Among 13 crystals of three elements, we look for a maximum zone-centre phonon frequency without LO shift of 664.2 cm⁻¹, allowing 20.0 cm⁻¹. Candidates are calculated one after another with PW91 in VASP.

Earlier calculations give the mean nearest-neighbour distance of each candidate, listed below.

| candidate | structure | mean nearest-neighbour distance (Å) |
|---|---|---|
| Na3LiBr4 | P-43m | 2.69 |
| Na3AuO | Pm-3m | 2.50 |
| ZrPtGe | half-Heusler | 2.69 |
| KAgO | half-Heusler | 2.65 |
| ZrSiS | P4/nmm | 2.62 |
| ScAl3N4 | Pm-3m | 2.11 |
| SrCaO2 | R-3m | 2.49 |
| HfPtGe | half-Heusler | 2.68 |
| HgCdTe2 | P-4m2 | 2.87 |
| RbTl2Bi | Heusler | 3.59 |
| LaScO3 | P3m1 | 2.20 |
| Si7Ge8Sn | P-4m2 | 2.45 |
| Si6SnPb | R3m | 2.47 |

Since earlier results for crystals of three elements mostly pair a larger mean nearest-neighbour distance with a lower maximum zone-centre phonon frequency without LO shift, we choose candidates accordingly.

Our first calculation, for RbTl2Bi, yields 87.2 cm⁻¹. The value is too low, and Si6SnPb, having a smaller mean nearest-neighbour distance of 2.47 Å, is therefore examined. It gives 428.8 cm⁻¹. Since the value falls short, we try ScAl3N4, whose mean nearest-neighbour distance is smaller at 2.11 Å. It gives 692.7 cm⁻¹. Fitting a straight line to the last two results gives a mean nearest-neighbour distance near 2.15 Å. Running LaScO3, at 2.20 Å, yields 568.2 cm⁻¹. The search closes here with no crystal found. Based on the results and the search rule, the wanted crystal should have a mean nearest-neighbour distance between 2.11 Å and 2.20 Å. No remaining candidate lies there, and the nearest value came from ScAl3N4, with 692.7 cm⁻¹.